Finding the biaxial strain in the (001) plane that gives RbBr (rock salt) a chosen strain normal to the plane

For RbBr (rock salt) I look for the biaxial strain in the (001) plane at which the strain normal to the plane comes to 0.123 %, within 0.020 %, using vdW-DF-cx calculations in SIESTA. My calculations are limited to the following settings: -1.6, -0.8, +0.8 and +1.6 %.

To start, I take +1.6 % and get -0.254 %. Since the value is too low and a crystal that is stretched in a plane usually gets thinner across it, I shift to -0.8 %. The result there is 0.118 %. That is within the tolerance, so I stop here.